The density of Y3CF5 (P-62m) should reach 5.2 g/cm³ within 0.1 g/cm³. The pressure is varied to find the point. Method: r2SCAN, program: GPAW 26.7.0. The available settings are 0, 2, 4 and 6 GPa. No others can be run.

The first run is at 2 GPa. It gives 4.9 g/cm³. The result is too low. From physics, pressure raises the density. That points to 6 GPa as the next setting. 6 GPa gives 5.2 g/cm³. The value is within the tolerance. The target was 5.2 g/cm³. Runs made: two runs.